Searching crystals of space group I-4 for a target formation energy

Which of 10 crystals of space group I-4 has a formation energy of -0.47 eV/atom, within 0.10 eV/atom? Candidates are calculated one at a time with AM05 using SIESTA.

Below is the mean atomic mass of each candidate, known before the search.

```
candidate	mean atomic mass (u)
Zr2SiGeO8	34.26
AlGaAu2S4	77.36
KLaZrTiO6	41.31
Al2InAgTe4	98.38
ZrHfSiGeO8	41.54
CaIn2Te4	111.45
In2CuAgS4	66.16
ZrHfTiSiO8	39.47
Al2CuAgTe4	91.97
LaScNb2O8	41.47
```

For crystals of space group I-4, earlier data link mean atomic mass and formation energy. A higher mean atomic mass mostly comes with a higher formation energy. The search follows this link.

1. First, KLaZrTiO6 is calculated. It gives -3.26 eV/atom.
2. This is too low. So a crystal with a higher mean atomic mass is next: Al2InAgTe4, with 98.38 u. It gives -0.18 eV/atom.
3. A linear estimate from the last two results points to a mean atomic mass near 93.01 u. The closest remaining candidate is Al2CuAgTe4 (91.97 u). Its result is -0.23 eV/atom.
4. By a straight line through the last two results, the target lies near a mean atomic mass of 61.20 u. The next candidate is In2CuAgS4, with 66.16 u. It gives -0.43 eV/atom.

The result is within the tolerance of the target. This crystal is the answer, found after four runs.